This entry finds the biaxial strain in the (100) plane at which the volume per atom of Mg2ZnCdO4 (P4/mmm) reaches 11.03 Å³, within 0.01 Å³. Calculations with MACE-MPA-0 in MACE 0.3.16 supply each value. Only the settings -1.5, -1, -0.5 and 0 % are available for this search.

The first run, at -1 %, gives 10.92 Å³. The value so far is too low. Since stretching a crystal usually gives it more volume, the search moves to -0.5 %, which gives 10.98 Å³. The last two runs, joined by a straight line, point to about -0.08 %. The search takes 0 %, the nearest available, and obtains 11.03 Å³. This result is close enough to 11.03 Å³, and the search ends after three runs.